The transverse strain of NaAuTe (P6_3/mmc) is to be brought to 0.07 %, within 0.01 %, by choosing the strain along [0001] under uniaxial stress. Each run is a MACE-MPA-0 calculation in MACE. The available settings are -1, -0.5, +0.5 and +1 %. Runs cannot be performed anywhere else.

We start at +1 % and obtain -0.07 %.

The value so far is too low. Since a crystal that is stretched in one direction usually shrinks across it, the next setting to try is -0.5 %, which gives 0.04 %.

A linear estimate from the last two runs puts the target near -0.91 %. We take the closest setting, -1 %, and obtain 0.07 %.

This falls within the tolerance, which ends the search.